Which biaxial strain in the (11-20) plane gives Mn3Pt2W3 (P-6m2) the density of states near the Fermi level we want?

Using PBEsol in VASP 6.6.1, I look for the biaxial strain in the (11-20) plane at which the density of states near the Fermi level of Mn3Pt2W3 (P-6m2) equals 0.975 states/eV per atom, within 0.003 states/eV per atom. You can choose among -3, -1.5, 0, +1.5 and +3 %, since these are the settings at which runs can be done.

Starting at 0 %, I obtain 0.947 states/eV per atom. The value is below the target. With a single run I cannot tell the direction, so I try −1.5 % next and get 0.916 states/eV per atom. By a straight line through the two most recent points, the target lies at about +1.4 %. At +1.5 %, the closest setting I can use, I get 0.965 states/eV per atom. I moved in the right direction but fell short, so the next run is at +3 %, further on. It gives 0.981 states/eV per atom. The search ends without a match. The target of 0.975 states/eV per atom lies between the results for +1.5 % and +3 %, which are neighbours, yet both miss the tolerance. I report +3 % as the closest, with 0.981 states/eV per atom. Interpolating linearly between the two gives about +2.4 %.